## Finding the thickness of a film with (110) faces that gives GaP (zinc blende) a chosen minimum direct gap

The question here is at which thickness of a film with (110) faces the minimum direct gap of GaP (zinc blende) reaches 1.765 eV, within 0.020 eV. I answered it with PBE calculations in the unnamed plane-wave code. Results can be computed for 3.9, 7.8, 11.7 and 15.6 Å, but not for any other setting.

The search begins at 3.9 Å. Here the result is 2.050 eV.

A value above the target at the end of the range leaves only one direction open. The run with 11.7 Å comes next and gives 1.752 eV.

This is within the tolerance. The search is complete.